### Finding the biaxial strain in the (11-20) plane at which CaZnO2 (P3m1) reaches a target volume per atom

We want the biaxial strain in the (11-20) plane at which CaZnO2 (P3m1) has a volume per atom of 13.45 Å³. A tolerance of 0.02 Å³ is allowed. The runs use LDA in the unnamed code. Only -4.5, -3, -1.5 and 0 % can be used as settings.

First run: 0 %. Result: 13.83 Å³. The current result is too high. We know that stretching a crystal usually gives it more volume. So we move to −1.5 %. The result there is 13.68 Å³. Draw a straight line through the last two points. It hits the target near −3.8 %. The next run is at −4.5 % and gives 13.46 Å³. This is within the tolerance. The search ends after three runs.

Below are all the runs from above. They appear in the order in which they were made.

```
strain (%),volume per atom (Å³)
0,13.83
-1.5,13.68
-4.5,13.46
```